To find which of 13 crystals that contain hafnium has a shear modulus of 93 GPa within 5 GPa, I calculated the candidates one by one using UPET 0.3.1 at the PET-MAD-S 1.6 level.

I list below the formation energy of the candidates, as known from earlier calculations.

| candidate | structure | formation energy (eV/atom) |
|---|---|---|
| Hf3TaWC5 | Imm2 | -0.813 |
| ScHfV2W2 | Imm2 | -0.017 |
| ZrHf2W3N6 | P3 | -1.068 |
| ZrHfTiN3 | P2_1/m | -1.942 |
| Hf2Nb2CN3 | R-3m | -1.391 |
| HfTiTa2N4 | Pmm2 | -1.629 |
| ZrHfN2 | P6_3/mmc | -2.000 |
| HfGeN2 | C2/m | -0.906 |
| ZrHf5Al2N2 | Cm | -1.052 |
| Hf2SeS | Imm2 | -1.472 |
| ZrHf4N5 | R-3m | -1.926 |
| ZrHf | Cm | -0.010 |
| ZrHfGe2S8 | P422 | -0.943 |

For crystals that contain hafnium, earlier results indicate that the shear modulus is mostly lower where the formation energy is higher. I chose the candidates accordingly.

I began with ZrHf4N5, which gave 131 GPa. With the result too high, a higher formation energy was called for, and Hf2Nb2CN3 (-1.391 eV/atom) came next, giving 132 GPa. Hf2Nb2CN3 did not follow the expected trend, and its result lies further from the target. Factors other than the formation energy evidently play a part. As the result was above the target, the next candidate needed a higher formation energy. HfGeN2, with -0.906 eV/atom, gave 81 GPa. A straight line through the last two results put the target at a formation energy of about -1.020 eV/atom. Of the remaining candidates, ZrHf5Al2N2 came nearest (-1.052 eV/atom) and gave 92 GPa. Its value matches the target of 93 GPa within the tolerance, so this is the crystal I was looking for.